The search covers 9 crystals of three elements, and ends when a candidate with an effective electron mass of 0.95 mₑ, within 0.04 mₑ, is found. Each PBEsol calculation is done in SIESTA.

The candidates and their band gap, taken from earlier calculations, are shown below.

```
candidate  structure  band gap (eV)
Cd7Se2S5         R3m            0.7
KGaS2          I-42d            2.6
SrZrO3        I4/mcm            3.6
Ga6InN7         R-3m            0.4
HgPbSe2         P3m1            0.5
BaSrO4        Pmn2_1            2.6
KAsF4         Pmn2_1            4.5
Mg2ZnO3        P-3m1            3.1
Sr2SiO4       I4/mmm            4.2
```

Candidates are picked using a trend seen in earlier results for crystals of three elements, where a larger band gap mostly goes with a larger effective electron mass.

The first calculation, for KGaS2, gives an effective electron mass of 0.37 mₑ. As the result is too low, the search moves to a larger band gap, choosing Sr2SiO4 (4.2 eV). This gives 0.54 mₑ. The value is below the target. The next candidate has a larger band gap: KAsF4, at 4.5 eV, which gives 1.62 mₑ. Search closed after three runs. On the evidence gathered, the wanted band gap should lie between 4.2 eV and 4.5 eV. None of the candidates not yet calculated falls in that window. Of those calculated, Sr2SiO4 came nearest, at 0.54 mₑ.